**Screening crystals that contain arsenic for a specified minimum optical phonon frequency**

For 14 crystals that contain arsenic, the aim was to find one with a minimum optical phonon frequency of 30.7 cm⁻¹, within 4.0 cm⁻¹. The minimum optical phonon frequency was obtained one candidate at a time, with r2SCAN in GPAW. Listed below is the bulk modulus of each candidate, taken from earlier calculations.

| candidate | bulk modulus (GPa) |
|---|---|
| Ga2InSb2As (I-4m2) | 55 |
| ZrCoAs (half-Heusler) | 165 |
| Ca3AsI3 (Pm-3m) | 33 |
| OsAs2 (Pnnm) | 182 |
| Al2BiAs (P3m1) | 57 |
| TaAs (I4_1md) | 187 |
| AlIn2As3 (I-4m2) | 64 |
| ZnGeAs2 (I-42d) | 71 |
| NaTiAs (P4/nmm) | 49 |
| ZnSnAs2 (I-42d) | 63 |
| GaIn2Sb2As (Imm2) | 51 |
| Si3As4 (P-43m) | 66 |
| Ga2SbAs (P-4m2) | 62 |
| In2AsP (P3m1) | 64 |

Among crystals that contain arsenic, earlier results indicate that the minimum optical phonon frequency is mostly higher where the bulk modulus is higher. This served as a guide in the search. A value of 47.0 cm⁻¹ was obtained for GaIn2Sb2As, the first candidate. The result exceeded the target, and Ca3AsI3, whose bulk modulus was 33 GPa, was chosen for its lower bulk modulus. It gave 29.9 cm⁻¹. With this value the target of 30.7 cm⁻¹ is reached within the tolerance, and this crystal was taken as the answer after two runs.